## Matching a wanted density among crystals that contain molybdenum

Among 13 crystals that contain molybdenum, we search for one with a density of 7.1 g/cm³, within 0.4 g/cm³, calculating each candidate in turn with SevenNet-l3i5 in SevenNet.

We already know the mean atomic mass for all candidates. Here are the values.

```
candidate          mean atomic mass (u)
ZrNb2Co7Mo3 (R3m)                    75
ZrMoSiC (R3m)                        57
Ta4MoC5 (R-3m)                       88
ReMoO6 (P4/mmm)                      47
MnMoB8 (P2/m)                        24
FeCo3Pt3Mo (Pmm2)                   114
AlMoN2 (P3m1)                        38
W2MoO9 (Cmmm)                        51
WMo3 (Immm)                         118
Cr2Mo2C3 (C2/m)                      47
WMo (CsCl type)                     140
NbMoCN (R3m)                         54
TiMo (Cmmm)                          72
```

In earlier results for crystals that contain molybdenum, candidates whose mean atomic mass is higher mostly have a density that is higher. This guides which one the search tries. First up is FeCo3Pt3Mo, yielding 14.3 g/cm³. That is too high, so we pick a crystal with a lower mean atomic mass: ReMoO6, with 47 u. It gives 5.7 g/cm³. A straight line through the last two results puts the target at a mean atomic mass of about 58 u. Of the remaining candidates, ZrMoSiC comes nearest with 57 u, and it gives 6.5 g/cm³. A linear estimate from the last two results points to a mean atomic mass near 64 u. The closest candidate left is TiMo, at 72 u, which yields 7.4 g/cm³. With that, the search finds its crystal and ends.